# Finding the biaxial strain in the (11-20) plane that gives Al2Ga2Sb3As (R3m) the wanted mean nearest-neighbour distance

Calculations with VASP at the PBE level are employed to determine the biaxial strain in the (11-20) plane at which the mean nearest-neighbour distance of Al2Ga2Sb3As (R3m) equals 2.6196 Å within 0.0009 Å. In practice this question can only be addressed at -0.5, 0, +0.5 and +1 %, since these are the only settings at which runs are possible.

Starting at -0.5 %, one obtains 2.6063 Å. The result so far was too low, and since stretching a crystal usually moves its atoms apart, the next run used 0 %, which gave 2.6153 Å. The previous step fell short, though in the correct direction, and a run at +0.5 % beyond it gives 2.6195 Å. The result is therefore close enough to the target, and the search concluded after three runs.